## Setting the mean nearest-neighbour distance of SrMnO3 (P6_3/mmc) through adjustment of the share of Sr replaced by Ba

The question addressed here is which share of Sr replaced by Ba gives SrMnO3 (P6_3/mmc) a mean nearest-neighbour distance of 2.1281 Å, to within 0.0020 Å. Runs are carried out with SevenNet-l3i5 in SevenNet 0.13.0. Only the settings 0, 25, 50, 75 and 100 % are available for these runs.

At 50 %, the starting point, the result is 2.1189 Å. Since the result falls short of the target and one run alone cannot indicate the direction, a second run at 0 % is made. This gives 2.0887 Å. Fitting a straight line to the last two results puts the target at roughly 65 %. The closest setting that can be used is 75 %, and it gives 2.1277 Å. That lies within tolerance of the target of 2.1281 Å, and the search stops after three runs.